# A search for a set maximum zone-centre phonon frequency without LO shift across crystals that contain silicon

We search 16 crystals that contain silicon for a maximum zone-centre phonon frequency without LO shift of 711.6 cm⁻¹ within 30.0 cm⁻¹, running CHGNet 0.3.0 in the chgnet package on one candidate after another. For each candidate, the mean nearest-neighbour distance is known from earlier calculations and appears in the following table.

| candidate | structure | mean nearest-neighbour distance (Å) |
|---|---|---|
| MnSi2 | I4/mcm | 2.4103 |
| Zr2HfSiO8 | Pmm2 | 1.9860 |
| Si3Ge5 | P3m1 | 2.4253 |
| Si3Ge | R3m | 2.3787 |
| SiGe | P-6m2 | 2.4140 |
| InSi | rock salt | 2.7841 |
| SiC2 | P3m1 | 1.7110 |
| Cs2SiF6 | Fm-3m | 2.0596 |
| Si3N4 | P6_3/m | 1.7439 |
| TiSiO4 | Cmmm | 1.8324 |
| Ni3Si | Cu3Au type | 2.4723 |
| HfSi2 | Fddd | 2.5396 |
| SiGeO4 | Pmn2_1 | 1.8288 |
| Si3Ge4Sn | Amm2 | 2.4634 |
| Hf2SiPbO8 | P2 | 1.9246 |
| Si7Sn | R3 | 2.3624 |

The choice draws on earlier results for crystals that contain silicon: where the mean nearest-neighbour distance is larger, the maximum zone-centre phonon frequency without LO shift is mostly lower.

The first calculation, for Ni3Si, returns a maximum zone-centre phonon frequency without LO shift of 247.0 cm⁻¹.

The value undershoots, so we select Hf2SiPbO8, whose mean nearest-neighbour distance of 1.9246 Å is smaller. This gives 749.3 cm⁻¹.

The straight line through the two latest results hits the target near a mean nearest-neighbour distance of 1.9657 Å. Zr2HfSiO8, at 1.9860 Å, is the nearest remaining choice and returns 705.0 cm⁻¹.

Zr2HfSiO8 meets the target with 705.0 cm⁻¹, after three runs.